Among 12 crystals that contain oxygen, we look for one with an effective electron mass of 0.38 mₑ, within 0.02 mₑ. The effective electron mass is calculated with PBE+D3(BJ) using CP2K 2026.2, for one candidate after another. Each candidate's minimum direct gap has been calculated before, and the values are summarised below.

| candidate | structure | minimum direct gap (eV) |
|---|---|---|
| SrAl2B2O7 | R32 | 4.8 |
| SiGeSn2O8 | Cmm2 | 1.0 |
| Zn2Sn3O8 | C2/m | 1.2 |
| SnSiO4 | I-4 | 3.5 |
| MgZnSn2O6 | R3 | 1.8 |
| Ga2O3 | Ia-3 | 2.3 |
| CsAsH2O4 | P2_1 | 3.9 |
| SiGeSn2O8 | Pm | 1.1 |
| BaO | P4/nmm | 3.0 |
| ZnSO4 | F-43m | 4.0 |
| Sr2TeO | R-3m | 1.1 |
| SrCuBiO3 | Cmcm | 1.5 |

In earlier results for crystals that contain oxygen, the minimum direct gap and the effective electron mass have mostly risen together, so that a larger minimum direct gap usually means a larger effective electron mass. We follow this pattern when choosing the next candidate. Our first choice is Zn2Sn3O8, and its effective electron mass turns out to be 0.20 mₑ. That is too low, so the next candidate should have a larger minimum direct gap: Ga2O3, at 2.3 eV. It gives 0.22 mₑ. As the value falls short of the target, a crystal with a larger minimum direct gap is chosen next. This is SnSiO4, at 3.5 eV, and the result is 0.61 mₑ. A linear estimate from the two most recent results suggests a minimum direct gap of roughly 2.8 eV. The closest candidate left is BaO, at 3.0 eV, which yields 0.38 mₑ. Since the result lies within the tolerance of the target, this is the crystal we were searching for.